Which of the 11 crystals of three elements has a minimum direct gap of 4.26 eV, to within 0.10 eV? Calculations with PBEsol0 in PySCF 2.15.1 answer this, taking one candidate at a time. All calculations use structures previously relaxed with PBE+D3(BJ). The mean atomic mass of each candidate, known beforehand, is given in the table.

```
candidate  structure  mean atomic mass (u)
In2TeSe          R3m                109.05
CdHgCl4         C2/m                 75.80
CdHgBr4         C2/m                105.44
SiSeS           P3m1                 46.37
AlBN2          P-6m2                 16.45
SnSeS           P3m1                 76.58
HgPbSe2        P-6m2                141.43
CuBiCl4         C2/m                 69.05
Cu2ICl          P4mm                 72.36
SnSeS           C2/m                 76.58
Ag2ICl          P4mm                 94.52
```

In earlier results for crystals of three elements, the minimum direct gap mostly falls as the mean atomic mass rises: a higher mean atomic mass goes with a smaller minimum direct gap. The candidates are chosen accordingly.

Calculation begins with SnSeS (P3m1), which gives 2.53 eV. The result falls short of the target. The next candidate has a lower mean atomic mass: AlBN2 (16.45 u), giving 4.26 eV. The tolerance is met, and this crystal is the one looked for. The search took two runs.